Using PBEsol in VASP 6.6.1, we look for the biaxial strain in its plane at which ScInTe2S (single layer) has a maximum zone-centre phonon frequency without LO shift of 286 cm⁻¹, give or take 2 cm⁻¹. Runs are limited to -2, -1, 0, +1 and +2 %, and no other setting can be chosen.

The first run, at 0 %, gives 277 cm⁻¹.
The result lies below the target. A second run at −1 % is needed to find the direction, and it gives 285 cm⁻¹.
The result is within the tolerance, which ends the search.